**Candidates among crystals of three elements for a required minimum direct gap**

A minimum direct gap of 3.8 eV, to within 0.2 eV, is sought among 14 crystals of three elements. One candidate at a time is calculated with LAK in VASP. Structural relaxation was carried out in advance with PBE. The mean atomic mass of each candidate is already known and is listed below.

| candidate | structure | mean atomic mass (u) |
|---|---|---|
| Zn2TeSe | P-4m2 | 84.33 |
| Ga7As3P4 | R3m | 59.77 |
| Si4Ge5Sn | R3m | 59.42 |
| Cs2HfI6 | Fm-3m | 133.97 |
| YInN2 | P4/mmm | 57.94 |
| SiGeO4 | Pmma | 27.45 |
| Mg4Se3S | Pm-3m | 45.77 |
| B3BiO6 | C2 | 33.74 |
| In3AsP2 | I-4m2 | 80.22 |
| NaLaO2 | I4_1/amd | 48.47 |
| Si3Ge3N8 | C2 | 29.59 |
| AgSbO3 | R-3 | 55.53 |
| ZnGeN2 | P2_1/c | 41.51 |
| BaTiO3 | Amm2 | 46.64 |

In earlier results for crystals of three elements, the mean atomic mass and the minimum direct gap mostly change in opposite directions: a higher mean atomic mass is accompanied by a smaller minimum direct gap. The choice of candidates follows this trend.

1. The first crystal calculated is B3BiO6, with a minimum direct gap of 4.7 eV.
2. Too high a value calls for a higher mean atomic mass, and NaLaO2, with 48.47 u, is calculated next, yielding 3.7 eV.

The crystal looked for is thus identified, its result matching the target of 3.8 eV.